At which pressure does the minimum direct gap of BeTe (zinc blende) reach 4.818 eV, within 0.004 eV? Calculations with GLLB-SC in GPAW answer this. These calculations start from structures already relaxed with PBEsol. We can run at 0, 0.5, 1, 1.5 and 2 GPa. No other settings are possible.

We start at 2 GPa. The result is 4.780 eV. The first run sat at the edge of the available settings. Its value came out too low. All remaining candidates lie on one side, and 1.5 GPa is next. It yields 4.800 eV. Drawing a straight line through the last two results gives about 1.05 GPa. The nearest setting we can use is 1 GPa. There the value is 4.820 eV. The result lies within the tolerance. No further runs are needed.